The goal is the share of Al replaced by In that brings the Debye temperature of AlN (zinc blende) to 866.6 K, within 50.0 K. We calculate with r2SCAN in the unnamed plane-wave code. Runs exist only at the following settings: 0, 25, 50, 75 and 100 %.

A first run at 50 % returns 556.9 K.
That is too low, and one run does not show which way to go, so a second run follows at 100 %. It gives 377.6 K.
The value moves away from the target. We switch direction and run at 25 %, which yields 705.6 K.
The value moves toward the target without reaching it. We continue to 0 % and obtain 961.9 K.
No setting meets the target. The results at 0 % and 25 %, two neighbouring settings, bracket 866.6 K, but neither lies within the tolerance. The closest is 0 %, with 961.9 K, and a straight line between the two results reaches the target at about 9 %.